### Hf2TiO6 (P-3m1) with the pressure varied to match a required minimum direct gap

For Hf2TiO6 (P-3m1), the question was which pressure would bring the minimum direct gap to 2.449 eV, within 0.009 eV. Runs with r2SCAN in the unnamed code were made to settle it. Only 0, 5, 10, 15 and 20 GPa were open to calculation, so the answer had to be chosen from among these values.

A first run was made at 5 GPa. It gave 2.397 eV.

As the first value was too low and its trend unknown, a second run was made at 0 GPa, which gave 2.348 eV.

A straight line through the last two runs reached the target at about 10.3 GPa. The nearest available setting was 10 GPa, which gave 2.444 eV.

The result was close enough to 2.449 eV, within the tolerance, and the search stopped here.